**Finding the pressure that gives ZnSiP2 (chalcopyrite) a chosen density**

We seek the pressure at which ZnSiP2 (chalcopyrite) has a density of 4.31 g/cm³, to within 0.06 g/cm³, and we use PBE in the unnamed plane-wave code to find it. We can run the calculation only at -2, -1, 0, 4.2, 9, 18, 30, 45 and 60 GPa.

A first calculation at 0 GPa returns 3.34 g/cm³. So far the value is too low. Given that pressure raises the density, the search turns to 30 GPa, where the calculation yields 4.16 g/cm³. Still short of the target after a step in the right direction, we go on to 45 GPa and obtain 4.44 g/cm³. The target 4.31 g/cm³ falls between the results for 30 GPa and 45 GPa, which neighbour each other among the settings. Since neither result lies within the tolerance, the search ends with 45 GPa as the closest setting, at 4.44 g/cm³. A straight line between the two results reaches the target near 38.0 GPa.